Our aim is a volume per atom of 17.568 Å³ for ZrNbSiGe (Pmmm), within 0.020 Å³. The setting to vary is the biaxial strain in the (100) plane, and each run is an r2SCAN calculation in VASP. Runs can be done at -1, -0.5, 0, +0.5 and +1 %, but not at any setting in between or beyond.

The search begins at -1 %, with a result of 17.263 Å³. The value we have is too low, and we know that stretching a crystal usually gives it more volume. That points us to -0.5 %. This run gives 17.358 Å³. From a straight line through the two latest results, the target should be reached at about +0.61 %. Running at +0.5 %, the nearest option, gives 17.562 Å³. That falls close enough to 17.568 Å³, and the search is done.